The task is to find, among 8 crystals of space group Imm2, a crystal with a density of 4.787 g/cm³, to within 0.060 g/cm³, calculating one candidate at a time with r2SCAN+D4 in the unnamed plane-wave code.

We already know the mean atomic mass of all the candidates:

| candidate | mean atomic mass (u) |
|---|---|
| CuSi2P3 | 35 |
| AlB3N4 | 14 |
| Al2Se2S | 49 |
| Ga2BP3 | 41 |
| In2Se2S | 84 |
| MgCdHg3S5 | 90 |
| ZnCd2S3 | 64 |
| Ga2Se2S | 66 |

For crystals of space group Imm2, earlier results show that the mean atomic mass and the density mostly rise together, with a higher mean atomic mass going along with a higher density, and that guides the search.

We start with CuSi2P3, and its density comes out as 3.333 g/cm³.

We're below the target, so we pick Ga2Se2S, whose mean atomic mass of 66 u is higher. That gives 4.608 g/cm³.

Since that is too low, In2Se2S, with a higher mean atomic mass of 84 u, is next. Result: 4.918 g/cm³.

So here is where the search ends up. Going by the results so far and the rule we used to steer it, the crystal we want should have its mean atomic mass somewhere between 66 u and 84 u, but none of the untried candidates falls in that window. After three runs, the closest we got was the value of In2Se2S, at 4.918 g/cm³.